Which of 13 crystals of space group Fm-3m that contain oxygen has a density of 7.099 g/cm³, within 0.200 g/cm³? We calculated the density for one candidate at a time with PET-MAD-S 1.6 in UPET 0.3.1. The table lists the known mean atomic mass of every candidate.

```
candidate,mean atomic mass (u)
Sr2VAlO6,34.92
WMoO6,46.97
MgZn7O8,38.12
TaAuPb2O6,88.83
KLaTi2O6,36.97
TaPb2AsO6,76.63
Ba2SrSO6,49.03
TaPb2BiO6,90.03
Ba2YNbO6,55.25
Ba2CaWO6,59.46
Ba2ZrHfO6,64.04
KHf2BiO6,70.11
NaLaSn2O6,49.53
```

For crystals of space group Fm-3m that contain oxygen, earlier results show that a higher mean atomic mass mostly goes with a higher density. The choice of candidate follows this. For TaPb2BiO6, the first candidate, the density is 9.722 g/cm³. Too high. A lower mean atomic mass should help, so Ba2ZrHfO6 (64.04 u) comes next, giving 7.233 g/cm³. So this is the one, and the search is complete after two runs.